A search over the pressure for a target lattice parameter a of Ge (diamond)

For Ge (diamond), I determine with PET-OMAD-S calculations in UPET the pressure at which the lattice parameter a comes to 5.5704 Å within 0.0070 Å. For this question I was limited to 0, 1.5, 3, 4.5 and 6 GPa.

At 3 GPa, the first calculation yields 5.5918 Å. At this point my result was too high. It is known that pressure usually shortens the lattice parameters, so the next setting I chose was 6 GPa, and it yielded 5.5255 Å. A linear estimate from the last two points gives about 4.0 GPa. I therefore run at 4.5 GPa, the nearest available setting, and get 5.5571 Å. I end this search without a suitable setting. The target of 5.5704 Å falls between the results of the neighbouring settings 3 GPa and 4.5 GPa, and both lie outside the tolerance. The better of them is 4.5 GPa, giving 5.5571 Å. A straight-line estimate between them puts the target near 3.9 GPa.